Using PBE in Quantum ESPRESSO, the biaxial strain in the (110) plane was adjusted from run to run to bring the strain normal to the plane of LaPd3Se4 (Pm-3n) to -1.0 %, within 0.2 %. The available settings are limited to -1.5, -0.75, +0.75 and +1.5 %.

The search begins at -1.5 %, which yields 1.8 %.

The value so far is too high. Since a crystal that is stretched in a plane usually gets thinner across it, the next run used +0.75 %, which gave -0.9 %. This is within the tolerance of the target, so the search ends here.